There are 11 crystals with the cubic perovskite structure that contain oxygen to choose from, and the aim is a density of 7.4 g/cm³, within 0.1 g/cm³. Each candidate's density is computed separately at the r2SCAN+rVV10 level in VASP 6.6.1. The candidates, together with their mean atomic mass, already known, are set out below.

```
candidate,mean atomic mass (u)
LaTiO3,47.0
SnPbO3,74.8
HfSnO3,69.0
BaNbO3,55.6
BaZrO3,55.3
PbZrO3,69.3
BaWO3,73.8
HfGeO3,59.8
PbTiO3,60.6
LaAlO3,42.8
SrMnO3,38.1
```

For crystals with the cubic perovskite structure that contain oxygen, previous results indicate that the density tends to be higher when the mean atomic mass is higher. This tendency informs which candidate is tried.

The calculation for LaTiO3, the first candidate, yields 6.4 g/cm³. The next candidate, BaNbO3, has a higher mean atomic mass, namely 55.6 u, since the last result was too low. Its value is 6.6 g/cm³. As the result falls short of the target, the next candidate should have a higher mean atomic mass. PbTiO3, with 60.6 u, yields 8.4 g/cm³. Joining the last two results by a straight line suggests a mean atomic mass near 57.8 u. Among those left, HfGeO3 (59.8 u) is the nearest and gives 7.4 g/cm³. This is the crystal that was sought, and the search ends after four runs.